Strain along [11-20] under uniaxial stress as a handle on the volume per atom of BP (wurtzite)

The goal is a volume per atom of 11.882 Å³, within 0.030 Å³, for BP (wurtzite). The setting to adjust is the strain along [11-20] under uniaxial stress, and each run uses PBE in VASP 6.6.1. Keep in mind that calculations are possible at -3, -1.5, 0, +1.5 and +3 % only.

Starting at 0 %, the result is 11.744 Å³. So far the result is too low, and it is known that stretching a crystal usually gives it more volume. The search therefore continues with +3 % and obtains 12.032 Å³.

The last two runs, joined by a straight line, point to about +1.4 %. At +1.5 %, the nearest setting available, the result is 11.888 Å³. That is close enough to 11.882 Å³ to lie within the tolerance, so the search stops after three runs.